We search 14 crystals of space group P4/nmm for a minimum optical phonon frequency of 49.28 cm⁻¹, within 3.00 cm⁻¹. The calculations use PET-OMat-S in UPET. One candidate is done at a time. We start from known values. Earlier calculations give the following bulk modulus for the candidates:

| candidate | bulk modulus (GPa) |
|---|---|
| CoCu | 162.2 |
| CeMgBiSb | 47.8 |
| ThPb2 | 58.2 |
| MoSiGe | 166.9 |
| ZrNiGe2 | 115.0 |
| LaMgBN | 89.4 |
| HfWO4 | 249.3 |
| ZrAgGe2 | 96.7 |
| HfTiSi | 133.2 |
| KMgP | 29.5 |
| LaMnBiO | 43.9 |
| KMgBi | 19.0 |
| Co2As | 159.4 |
| YMnGa | 63.4 |

Earlier results for crystals of space group P4/nmm show a trend. Those with a higher bulk modulus mostly have a higher minimum optical phonon frequency. This guides the choice.

The first candidate is KMgP. Its minimum optical phonon frequency comes out at 103.10 cm⁻¹.

Since the result is too high, the next candidate has a lower bulk modulus. This is KMgBi, with 19.0 GPa. Its result: 50.77 cm⁻¹.

This crystal matches the target 49.28 cm⁻¹. The search stops after two runs.